## Target volume per atom of C (diamond): search over share of C replaced by Si

At which share of C replaced by Si does the volume per atom of C (diamond) reach 5.9 Å³, within 0.7 Å³? Calculations with r2SCAN in VASP answer this. Calculations can be run at 0, 37.5, 50, 87.5 and 100 % only.

At 37.5 % the result is 9.2 Å³. Too high, with no direction known from one run. A second run at 0 % yields 5.7 Å³. This is within the tolerance. The search is complete after two runs. Between the runs, 5.9 Å³ is reached at about 2.1 % by interpolation.